Using LAK in VASP 6.6.1, we calculate the band gap of 10 crystals of space group I-4m2 one by one until one reaches 3.2 eV, within 0.1 eV. The crystal structures were relaxed beforehand with PBEsol, a different method from the one used for the values here.

The table below lists each candidate with its mean atomic mass, which is known in advance.

\begin{tabular}{lr}
\hline
candidate & mean atomic mass (u) \\
\hline
Be4CdSe5 & 54 \\
MgZn2Se2S & 58 \\
Al2InBi3 & 133 \\
Al2InP3 & 44 \\
GeSn & 96 \\
Al2InSb3 & 89 \\
LuMnCoSi2 & 69 \\
AlIn2AsP2 & 66 \\
GeBi2Te4 & 143 \\
Al2InAs3 & 66 \\
\hline
\end{tabular}

Within crystals of space group I-4m2, the band gap has mostly been smaller where the mean atomic mass is higher, according to earlier results. This rule, limited to crystals of space group I-4m2, steers the choice of candidates.

For Al2InAs3, the first candidate, the calculated band gap is 2.1 eV.

That is too low, so the next candidate has a lower mean atomic mass: Be4CdSe5, with 54 u. It gives 3.2 eV.

That is within the tolerance of the target, and this crystal is the one we wanted.